The question here is which shear strain between [100] and [001] sets the minimum optical phonon frequency of Al2Rh (P4/mmm) to 156.58 cm⁻¹, within 1.00 cm⁻¹, and we answer it with PET-OMat-S calculations in UPET. Only the settings 0, +2.25, +4.5 and +6.75 % are open to calculation.

Our first run uses 0 % and returns 181.87 cm⁻¹. A first result above the target at the outermost setting leaves only one direction open. The search therefore turns to +4.5 % and finds 170.04 cm⁻¹. We move further in the same direction, to +6.75 %, since the last step falls short. This yields 156.92 cm⁻¹. With this value inside the tolerance, no further run is needed.